Finding the pressure that gives Mg2SiSnN4 (I-4) a chosen density

The question here is at which pressure the density of Mg2SiSnN4 (I-4) comes within 0.01 g/cm³ of 4.33 g/cm³. I answered it with PET-OMat-S+D3(BJ) calculations in UPET 0.3.1. Calculations are possible at 0, 2, 4 and 8 GPa only, and at no other setting.

At 0 GPa, the first run gives 4.28 g/cm³. So far the value is too low. Since pressure raises the density, I moved to 4 GPa, which gives 4.39 g/cm³.

Taking the last two runs and joining them by a straight line gives about 1.8 GPa for the target. Running 2 GPa, the closest available, gives 4.33 g/cm³. I accepted this value, since it lies within the tolerance, and made no further runs.

The following table repeats each run described above, in the sequence in which it was made.

\begin{tabular}{lr}
\hline
pressure (GPa) & density (g/cm³) \\
\hline
0 & 4.28 \\
4 & 4.39 \\
2 & 4.33 \\
\hline
\end{tabular}